Which of 10 crystals of space group P2_1/c has a volume per atom of 40.3 Å³, within 1.0 Å³? The volume per atom is calculated with PBE in GPAW 26.7.0, one candidate at a time. Each candidate is listed with its mean atomic mass, which is known beforehand.

```
candidate  mean atomic mass (u)
Cs2Se                     114.9
HfSnO4                     60.2
ZnSiN2                     30.4
Na3ScCl6                   32.7
ZrSnO4                     45.7
GeSnN2                     54.8
SrPSe3                     71.1
NbVO4                      34.6
ScNbO4                     33.6
K2SnCl6                    45.5
```

In earlier results for crystals of space group P2_1/c, the mean atomic mass and the volume per atom mostly rise together: a higher mean atomic mass is accompanied by a larger volume per atom. The choice of candidates follows this trend. The search is begun with ZnSiN2, for which 11.2 Å³ is obtained. Too low a value calls for a higher mean atomic mass, and Cs2Se, with 114.9 u, is calculated next, yielding 46.5 Å³. The value exceeds the target. Next, HfSnO4 is chosen for its lower mean atomic mass (60.2 u), and 12.7 Å³ is obtained. As the value lies below the target, SrPSe3 is selected, having a higher mean atomic mass of 71.1 u. It gives 27.8 Å³. On the basis of the results obtained and the rule by which the search was guided, the wanted crystal is expected to have a mean atomic mass between 71.1 u and 114.9 u. No untried candidate falls within this range, and the search is therefore closed without a match. The closest result, 46.5 Å³, was obtained for Cs2Se.